# Finding the share of In replaced by Mn that gives InN (wurtzite) a chosen lattice parameter c

The task here is to find the share of In replaced by Mn that brings the lattice parameter c of InN (wurtzite) to 5.73 Å, with a tolerance of 0.01 Å. The answer comes from calculations with PET-OMat-S using UPET. Calculations are available only at the following settings: 0, 4.17, 6.25 and 12.5 %.

A first run at 4.17 % yields 5.77 Å. This is too high, and a single run does not show which way to go. So a second run is made at 6.25 %. It gives 5.76 Å. A linear estimate from the last two runs puts the target at about 12.5 %. The nearest setting we can use is 12.5 %, and it gives 5.73 Å. This lies close enough to the target, and we stop here.